Candidates: 9 crystals that contain lithium. Target: a band gap of 1.007 eV, within 0.090 eV. Method TPSS, code VASP 6.6.1, one candidate per run. The structures used here come from an earlier relaxation with PBEsol. Each candidate's mean atomic mass is available in advance, as listed here.

| candidate | structure | mean atomic mass (u) |
|---|---|---|
| LiScS2 | P-6m2 | 29.0 |
| Sr3LiIrO6 | R-3c | 50.7 |
| Li6BiAsO8 | P2 | 28.3 |
| CsLiTa2O6 | P4/mmm | 59.8 |
| BaLi2MgP2O8 | P-3m1 | 26.1 |
| LiScSeS | P-6m2 | 40.7 |
| KLiNb2S6 | R32 | 42.4 |
| NaLiS2 | P6_3/mmc | 23.5 |
| LiLaZn4Ge4 | P4mm | 69.8 |

In earlier results for crystals that contain lithium, the band gap is mostly smaller when the mean atomic mass is higher. This is used to choose the next candidate.

The search starts with Sr3LiIrO6, which gives 0.000 eV. The result falls short of the target. Next is a crystal with a lower mean atomic mass, LiScSeS (40.7 u), which gives 0.971 eV. This is the crystal sought, and the search ends.